**Screening films that contain chlorine for a target electron affinity**

Which of 8 films that contain chlorine has an electron affinity of 1.565 eV, within 0.100 eV? The electron affinity is calculated for one candidate at a time, with PBEsol in Quantum ESPRESSO. The band gap of every candidate is known from earlier calculations. We list them below.

| candidate | crystal structure | film | band gap (eV) |
|---|---|---|---|
| Cs2BrCl(11-20) | R-3m | 10.0 Å | 4.029 |
| LaCl3(0001) | P6_3/m | 8.6 Å | 3.995 |
| ZrBN2Cl(100) | I-4m2 | 7.8 Å | 2.360 |
| PbCl2(100) | Pnma | 11.3 Å | 2.873 |
| Al2Ga2SbP2Cl3(100) | – | 10 Å, Sb at the surface | 1.308 |
| Rb2ICl(110) | P4/mmm | 8.8 Å | 3.602 |
| NaClO3(001) | P2_1/m | 6.2 Å | 5.368 |
| KClO3(010) | – | 11 Å, O at the surface | 5.125 |

Earlier results for films that contain chlorine show a trend. Those with a larger band gap mostly have a smaller electron affinity. We use this to guide the choice.

For Al2Ga2SbP2Cl3(100), the first candidate, the calculated electron affinity is 3.773 eV.

The result is above the target. The next choice is Cs2BrCl(11-20), with a larger band gap of 4.029 eV. It gives 1.339 eV.

A straight line through the last two results puts the target at a band gap of about 3.776 eV. Of the candidates left, Rb2ICl(110) comes nearest, with 3.602 eV. It gives 1.637 eV.

The result for Rb2ICl(110) is 1.637 eV, which meets the target of 1.565 eV. The search needed three runs.